Finding the biaxial strain in the (010) plane that gives HfNiIr2Si4 (Pm) the wanted mean nearest-neighbour distance

We look for the biaxial strain in the (010) plane at which HfNiIr2Si4 (Pm) has a mean nearest-neighbour distance of 2.3792 Å, within 0.0010 Å, and run PBE calculations in VASP 6.6.1 to find it. We pick the answer from -1.6, -0.8, 0, +0.8 and +1.6 %, because those are the only settings we can run.

The first run, at 0 %, gives 2.3887 Å. The current value is too high. Physics tells us that stretching a crystal usually moves its atoms apart. On that basis we pick -0.8 % next and get 2.3840 Å. From the last two runs, a linear estimate gives about -1.62 %. The nearest setting we can use is -1.6 %, and it gives 2.3786 Å. This meets the target of 2.3792 Å within the tolerance, which ends the search after three runs.